Here is the question. At which share of Ni replaced by Pt does the longitudinal speed of sound of Ta2Ni (I4/mcm) reach 4.83 km/s, within 0.01 km/s? We answer it with r2SCAN calculations in the unnamed code. The catch is that runs exist for 0, 25, 50, 75 and 100 % and for nothing in between.

At 100 %, the first run gives 4.78 km/s.

At the extreme setting used first, the computed value is too low. The remaining settings lie on a single side, and 50 % is taken next. It gives 4.83 km/s. This is close enough to 4.83 km/s. We are done, after two runs.